**Selecting from crystals that contain gallium by formation energy**

The target is a formation energy of -2.717 eV/atom within 0.100 eV/atom. Candidates are 13 crystals that contain gallium, calculated successively with SevenNet-0 in SevenNet. The mean nearest-neighbour distance of each candidate is known from earlier calculations, as listed below.

| candidate | mean nearest-neighbour distance (Å) |
|---|---|
| Mg6GaSn (P4/mmm) | 3.08 |
| Al3GaO6 (Cm) | 1.81 |
| LiGaS2 (Pna2_1) | 2.33 |
| Ga3SbAs2 (Imm2) | 2.52 |
| AlGaTe3 (C2/m) | 2.71 |
| AlGa3As3N (P3m1) | 2.29 |
| YGaPb (P-62m) | 2.98 |
| Al2GaBBi4 (P3m1) | 2.64 |
| ScAl2GaN4 (P4/mmm) | 2.02 |
| YGa6InN8 (C2/m) | 2.09 |
| Al3Ga5Sb3As2N3 (P3m1) | 2.23 |
| KGaF4 (I4/mcm) | 1.98 |
| Ga3In3As5P (P1) | 2.51 |

Among crystals that contain gallium, a larger mean nearest-neighbour distance has mostly gone with a higher formation energy in earlier results, and this guides the search. The first candidate, AlGa3As3N, gives -0.205 eV/atom. The result exceeds the target. Next is KGaF4, with a smaller mean nearest-neighbour distance of 1.98 Å, which yields -2.595 eV/atom. The value is too high. Al3GaO6, with a smaller mean nearest-neighbour distance (1.81 Å), gives -2.744 eV/atom. This is the crystal sought, found after three runs.